Finding the share of Ge replaced by Si that gives Ge (diamond) a chosen maximum zone-centre vibration frequency

For Ge (diamond), we search for the share of Ge replaced by Si that brings the maximum zone-centre vibration frequency to 249.9 cm⁻¹, accepting any result within 20.0 cm⁻¹. All runs use GFN1-xTB in tblite 0.8.0. Runs are available at 0, 12.5, 62.5 and 75 % and at no other settings.

The search opens with a run at 0 %, which gives 208.4 cm⁻¹.
With the starting setting at the edge of what is available and its result below the target, the search can only proceed in one direction. It moves to 12.5 %, where the calculation returns 305.4 cm⁻¹.
The target of 249.9 cm⁻¹ is bracketed by the results of the adjacent settings 0 % and 12.5 %, and neither result lies within the tolerance. This ends the search without a match. The best available is 0 %, with 208.4 cm⁻¹, while a straight line between the two results gives about 5 % as the setting that would reach the target.